### YGaH2O4 (Pm): band gap controlled by biaxial strain in the (001) plane

Question: at which biaxial strain in the (001) plane does the band gap of YGaH2O4 (Pm) reach 3.21 eV, within 0.01 eV? Calculations with PBE in GPAW 26.7.0 answer it. Runs are possible only at the following settings: -3, -2, -1 and 0 %.

The first run, at 0 %, gives 3.03 eV.

With the first run at the edge of the range already too low, the remaining candidates all lie on one side. The next is -2 %, with 3.17 eV.

The last two runs give a linear estimate of about -2.6 %. At -3 %, the nearest available setting, the result is 3.21 eV.

That is within the tolerance. The search stops here, after three runs.